Matching a required ionisation energy within a set of films that contain lithium

Which of 10 films that contain lithium reaches an ionisation energy of 5.9 eV, within 0.1 eV, is settled by calculation. With PBEsol in SIESTA 5.4.2, the candidates are treated one at a time. A word on the structures: they were relaxed with PBE before the calculations reported here. Earlier calculations give the band gap of every candidate. These values are collected in the following table.

| candidate | crystal structure | film | band gap (eV) |
|---|---|---|---|
| Li3AgBrCl3(100) | I4mm | 10.3 Å | 2.792 |
| KLi2PS4(100) | I-42m | 16.3 Å | 2.382 |
| Li2TaNbO6(11-20) | R-3 | 7.8 Å | 2.594 |
| LiBC(11-20) | P6_3/mmc | 4.1 Å | 0.218 |
| Li2CO3(001) | C2/c | 5.8 Å | 5.208 |
| LiP5(100) | Pna2_1 | 5.3 Å | 0.641 |
| Li2ZrO3(010) | C2/c | 4.5 Å | 1.679 |
| Rb2LiFeF6(11-20) | P-3m1 | 9.1 Å | 0.698 |
| LiAgF2(100) | Pmn2_1 | 4.7 Å | 1.717 |
| LiTaO3(0001) | R-3 | 19.3 Å | 4.393 |

For films that contain lithium, previous results indicate that the band gap and the ionisation energy tend to rise together, those with a larger band gap mostly having a higher ionisation energy. We use this to pick candidates.

The search starts with Li2ZrO3(010). Its ionisation energy is 4.6 eV.

The value falls short, so we pick LiTaO3(0001), whose band gap is larger at 4.393 eV. It yields 6.8 eV.

A linear estimate from the last two results places the target near a band gap of 3.283 eV. The closest candidate left is Li3AgBrCl3(100), with 2.792 eV. It yields 5.9 eV.

This crystal is therefore the one we were looking for.